### Adjusting the biaxial strain in the (11-20) plane to set the mean nearest-neighbour distance of Ti5Al2C3 (R-3m)

For Ti5Al2C3 (R-3m), we searched for the biaxial strain in the (11-20) plane yielding a mean nearest-neighbour distance of 2.263 Å within 0.002 Å, with each run calculated at the SevenNet-l3i5 level in SevenNet 0.13.0. Runs can be carried out only at -2, -1, 0, +1 and +2 %, with no intermediate settings.

A first calculation at +1 % gives a value of 2.269 Å.

With the current value too high, the choice of the next setting follows from the fact that stretching a crystal usually moves its atoms apart. Accordingly, 0 % is calculated next and yields 2.263 Å.

This value is within the tolerance, so the search ends after two runs.